At which biaxial strain in the (0001) plane does the maximum zone-centre phonon frequency without LO shift of InAs (wurtzite) reach 222 cm⁻¹, within 1 cm⁻¹? Runs with PET-OMAD-S in UPET answer this. Runs are restricted to -3, -1.5, 0, +1.5 and +3 %, and the search is confined to these settings.

First, 0 %: the run gives 209 cm⁻¹.

Since the result is too low and a single run says nothing about direction, -3 % is tried next. The result is 222 cm⁻¹.

At -3 %, the value of 222 cm⁻¹ meets the target of 222 cm⁻¹, after two runs in all.